Among 13 crystals of four elements, we seek one with a longitudinal speed of sound of 4.7 km/s (within 0.1 km/s). Candidates are calculated singly, with PBE+D3(BJ) in the unnamed plane-wave code, until one meets this. For each candidate, the mean nearest-neighbour distance is already known from previous calculations. These values are collected below.

```
candidate   structure  mean nearest-neighbour distance (Å)
ZrHf2Te2S4       C2/m                               2.6078
Mg2SiSnO6          R3                               1.8854
Ba2LaNbO6        C2/m                               2.1799
Al2PBrCl2        P2/m                               2.2635
SrHgPBr          Pmm2                               2.7630
ZnCdSn2O6          R3                               2.0714
Li3AgAuH5        Imm2                               1.8263
ScInCS           P3m1                               2.2127
Ba2NbAlO6       Fm-3m                               2.1465
CdBiBrO2       P2_1/m                               2.2954
YBiS2O         P4/nmm                               2.4634
Ba2ScNbO6       Fm-3m                               2.1956
ScInSiS          P3m1                               2.5604
```

Within crystals of four elements, earlier calculations suggest that a larger mean nearest-neighbour distance usually comes with a lower longitudinal speed of sound. That tendency guides which candidate is tried next. For the first candidate, Al2PBrCl2, the longitudinal speed of sound comes out at 3.1 km/s. The result is below the target. We therefore move to a smaller mean nearest-neighbour distance and take ZnCdSn2O6 (2.0714 Å), which gives 5.3 km/s. Assuming a straight line through the last two results gives an estimated mean nearest-neighbour distance of 2.1238 Å. Of the candidates still open, Ba2NbAlO6, with 2.1465 Å, is closest. It gives 6.8 km/s. With Ba2NbAlO6 the value moved in the wrong direction, which shows that mean nearest-neighbour distance does not decide everything. The search continues. As the result lies above the target, the next choice is ScInCS, with a larger mean nearest-neighbour distance of 2.2127 Å. It gives 4.7 km/s. This is the crystal that was sought, so the search stops after four runs.